On the share of Br replaced by I required for a prescribed band gap of CsKAgBiBr6 (F-43m)

Using VASP 6.6.1 at the PBEsol level, we search for the share of Br replaced by I at which the band gap of CsKAgBiBr6 (F-43m) equals 1.080 eV within 0.020 eV. Runs could be performed exclusively at 0, 33.3, 66.7, 83.3 and 100 %, and no intermediate settings were considered.

The first run, at 66.7 %, gives 0.733 eV. The result falls short of the target. As the direction of the dependence is not yet known, a further run at 100 % is performed, yielding 0.611 eV. The result departed further from the target, so 33.3 %, on the other side, is tried next. It returns 0.838 eV. Moving further in the same direction, a run at 0 % is performed, giving 1.083 eV. The result agrees with the target of 1.080 eV within the tolerance, which concludes the search. From the interpolated results, exactly 1.080 eV corresponds to a setting of about 0.4 %.